Target maximum gap near the Fermi level across point defects in crystals that contain selenium

Among 10 point defects in crystals that contain selenium, one with a maximum gap near the Fermi level of 1.378 eV, within 0.040 eV, is sought. Each candidate gets a separate PBEsol calculation in VASP.

The table lists the change in volume per atom for each candidate, taken from earlier calculations.

```json
[
  {"candidate": "Zn8Se3S5", "crystal structure": "P3m1", "defect": "6.67% P", "change in volume (%)": 0.0},
  {"candidate": "Cd4Se3S", "crystal structure": "Pm", "defect": "16.7% As", "change in volume (%)": -0.4},
  {"candidate": "Mg2Zn4Se3S3", "crystal structure": "P3m1", "defect": "Al-doped, cell of 36 atoms", "change in volume (%)": 1.3},
  {"candidate": "ZnCd3Se4", "crystal structure": "P3m1", "defect": "8.33% Al", "change in volume (%)": -0.2},
  {"candidate": "Zn5HgTe4Se2", "crystal structure": "P3m1", "defect": "As-doped, cell of 36 atoms", "change in volume (%)": -0.3},
  {"candidate": "Cd6Se5S", "crystal structure": "P3m1", "defect": "As-doped, cell of 36 atoms", "change in volume (%)": -0.2},
  {"candidate": "ZnCdSe2", "crystal structure": "P6_3mc", "defect": "P-doped, −1.5% biaxial strain in the (0001) plane, cell of 32 atoms", "change in volume (%)": -0.2},
  {"candidate": "Al2CdSe4", "crystal structure": "I4_1/amd", "defect": "Ag-doped, cell of 28 atoms", "change in volume (%)": -0.9},
  {"candidate": "Pb5Se2S3", "crystal structure": "R-3m", "defect": "20% Ag", "change in volume (%)": -7.8},
  {"candidate": "Zn5HgSe3S3", "crystal structure": "P3m1", "defect": "Mg-doped, cell of 36 atoms", "change in volume (%)": 0.9}
]
```

Earlier results for point defects in crystals that contain selenium show that a larger change in volume per atom mostly goes with a larger maximum gap near the Fermi level. This guides the choice.

Candidate one is Cd4Se3S with 16.7% As, at 0.334 eV.

Since the result lies below the target, Al-doped Mg2Zn4Se3S3 comes next, with a larger change in volume per atom of 1.3 %. Its value is 1.371 eV.

That matches the target of 1.378 eV, so this is the crystal sought. The search ends after two runs.